Question: which of 8 films that contain zirconium has an ionisation energy of 7.215 eV, within 0.100 eV? Method: PBE in CP2K, one candidate per run. PBEsol was used for the preceding structure relaxation. Earlier calculations give the band gap of each candidate. They are listed below.

```
candidate          crystal structure                     film  band gap (eV)
Zr5Si5Se4O16(001)                  –  13 Å, Se at the surface           0.43
Zr2SO3(100)                        –   10 Å, S at the surface           1.37
ZrTiO4(100)                     C2/m                    6.1 Å           3.61
MgZr2O5(001)                    Cmcm                   10.4 Å           3.87
ZrHfO4(100)                     P2_1                   10.1 Å           3.41
ZrHfSe4(100)                   I-4m2                   10.5 Å           0.48
ZrCdN2(10-10)                   R-3m                    3.8 Å           0.21
CaSc2ZrO6(010)                P2_1/c                    7.7 Å           3.69
```

The choice is guided by earlier results for films that contain zirconium. In these, a larger band gap mostly comes with a higher ionisation energy. ZrTiO4(100) is calculated first. It gives 7.681 eV. Too high. ZrHfO4(100) is chosen next for its smaller band gap of 3.41 eV. The result is 7.163 eV. The crystal meets the target. No further candidates are needed.